The aim here is to find which of 12 crystals of space group Pnma that contain silicon has a mean nearest-neighbour distance of 2.30 Å within 0.03 Å, calculating the mean nearest-neighbour distance with MACE-MPA-0 in MACE 0.3.16 for one candidate at a time. The mean atomic mass, already known for each candidate, is listed in the following table.

| candidate | mean atomic mass (u) |
|---|---|
| TiSi | 38 |
| MnCoSi | 47 |
| TaSi | 105 |
| LaSi | 83 |
| HfSi | 103 |
| NiSi | 43 |
| CoSi | 44 |
| CaSiO3 | 23 |
| ZrSi | 60 |
| MgSiO3 | 20 |
| TiTaSi | 86 |
| VCoSi | 46 |

The choice of candidates was guided by a trend seen earlier for crystals of space group Pnma that contain silicon: where the mean atomic mass is higher, the mean nearest-neighbour distance is mostly larger as well.

The first calculation, for VCoSi, gives a mean nearest-neighbour distance of 2.34 Å.

Being too high, the result leads to NiSi, a candidate with a lower mean atomic mass of 43 u. Its calculation gives 2.28 Å.

The value is close enough to 2.30 Å to identify this crystal as the one sought, after two runs.